Our target is a band gap of 5.47 eV, with a tolerance of 0.20 eV. The candidates are 15 crystals of four elements. We compute their band gaps one by one with r2SCAN+rVV10 in the unnamed code. Before these calculations, all structures had been relaxed with PBEsol. We already have the mean atomic mass for each crystal. It is shown in the table.

| candidate | structure | mean atomic mass (u) |
|---|---|---|
| Li2Mg2BiAs | P2_1/m | 58 |
| Sr2TiGeO6 | P-3m1 | 39 |
| AlIn4As2P3 | R3m | 73 |
| TaAl2SbO8 | Cm | 40 |
| MnNiC2O6 | R-3 | 23 |
| La2ScAlO6 | P4/mmm | 45 |
| Sr2VGeO6 | P-3m1 | 39 |
| Ni2Pt2Si3Ge | Pm | 83 |
| La2AlGaO6 | R-3 | 47 |
| Ba3ZrOsO7 | I4mm | 67 |
| TiTa2NbCo8 | R3m | 81 |
| VNiAsO6 | Cc | 31 |
| Ti2NiIrSi4 | Pm | 57 |
| Zr2TiSn3O9 | Amm2 | 49 |
| Sc2AlGaO6 | R3 | 28 |

Earlier results for crystals of four elements show a trend. Those with a higher mean atomic mass mostly have a smaller band gap. We use this to guide the choice.

The search begins with La2ScAlO6, which gives 3.39 eV. This is too low. So we choose a crystal with a lower mean atomic mass: Sc2AlGaO6, with 28 u. It gives 5.47 eV. The value matches the target within the tolerance. This crystal is the one sought, found after two runs.